Our target is a volume per atom of 12.13 Å³, with a tolerance of 0.20 Å³. The candidates are 12 crystals that contain tantalum. We compute their volumes per atom one by one with PET-OMat-S in UPET.

For all candidates, the mean atomic mass is known in advance. The values are as follows.

| candidate | structure | mean atomic mass (u) |
|---|---|---|
| TaNbAl6 | C2/m | 54.47 |
| RbTaO3 | cubic perovskite | 62.88 |
| Ta2Nb2CN2 | I-4m2 | 83.96 |
| Zr3TaN4 | R-3m | 63.83 |
| TiTa2C2 | R-3m | 86.76 |
| TiTaB4 | P6/mmm | 45.34 |
| TaV3O8 | Cmmm | 38.48 |
| Ta3V3N4 | P4mm | 75.17 |
| ScTaFeCo | P4mm | 85.17 |
| TaSi | zinc blende | 104.52 |
| TaNb4W8Mo | Amm2 | 151.37 |
| TiTa3O8 | P2/m | 59.89 |

Earlier results give us a guide for crystals that contain tantalum. The mean atomic mass and the volume per atom mostly rise together in them. So a higher mean atomic mass points to a larger volume per atom. The first candidate is TaV3O8. Its volume per atom comes out as 10.89 Å³. This is too low. So we choose a crystal with a higher mean atomic mass: TiTaB4, with 45.34 u. It gives 8.88 Å³. With TiTaB4, the search took a step backwards. The mean atomic mass is evidently not the only influence. We keep searching. We are below the target. We therefore move to a higher mean atomic mass. The candidate Ta3V3N4 has 75.17 u and gives 11.14 Å³. A linear estimate from the last two results suggests a mean atomic mass of about 88.24 u. Among those left, TiTa2C2 is nearest, at 86.76 u. Its result is 12.51 Å³. From the last two points, a straight line predicts a mean atomic mass of roughly 83.55 u. The nearest remaining crystal is Ta2Nb2CN2, with 83.96 u. It yields 12.26 Å³. The value matches the target within the tolerance. This crystal is the one sought, found after five runs.